For Fe3Ni2 (C2/m), we look for the share of Fe replaced by Mo that gives a density of states near the Fermi level of 1.07 states/eV per atom, accepting a deviation of 0.01 states/eV per atom. The runs are done with SIESTA 5.4.2 at the LDA level. We took the crystal structures from an earlier relaxation with PBE. The runs can only be carried out at the following settings: 0, 33.3, 66.7 and 100 %.

We start at 0 % and obtain 1.10 states/eV per atom.

Because the opening run was made at an extreme setting and already gave a value that is too high, the search can only move in one direction. We continue with 33.3 %, which yields 1.07 states/eV per atom.

The result is within the tolerance, which completes the search. In total we made two runs.